At what biaxial strain in the (0001) plane does the minimum optical phonon frequency of Se (P3_121) reach 101 cm⁻¹, within 1 cm⁻¹? Calculations with r2SCAN+D3(BJ) in GPAW 26.7.0 were used to find out. Bear in mind that we can only look at 0, +1, +2 and +3 %, since those are the settings for which runs can be done here.

Starting from +1 %, the first result is 107 cm⁻¹. The value is above the target. With only one point the direction is not yet known, so we tried +2 % next and got 104 cm⁻¹.

From the last two runs, a linear estimate places the target at about +3.0 %. At +3 %, the closest available setting, the result is 101 cm⁻¹. That meets the target within the tolerance, which ends the search after three runs.